## Lattice parameter a of crystals of space group I4/mmm and selection of a candidate

This search concerns 8 crystals of space group I4/mmm, of which one with a lattice parameter a within 0.04 Å of 3.16 Å is to be found. Each candidate is evaluated separately in the unnamed code with PBE+D4. The candidates and their previously known mean atomic masses are as follows.

| candidate | mean atomic mass (u) |
|---|---|
| BaO2 | 56.44 |
| SrO2 | 39.87 |
| LaC2 | 54.31 |
| Ca2ZnN2 | 34.71 |
| BaAl4 | 49.05 |
| SnF4 | 38.94 |
| Sr2Sb | 99.00 |
| TiH2 | 16.63 |

Among crystals of space group I4/mmm, a higher mean atomic mass has mostly been found together with a larger lattice parameter a in earlier results, and the search is guided accordingly.

A first calculation for BaAl4 gave a lattice parameter a of 4.51 Å.

To bring the value down, the search moved to a lower mean atomic mass: TiH2, with 16.63 u, gave 3.17 Å.

The value falls within the tolerance, so the search was stopped at this crystal.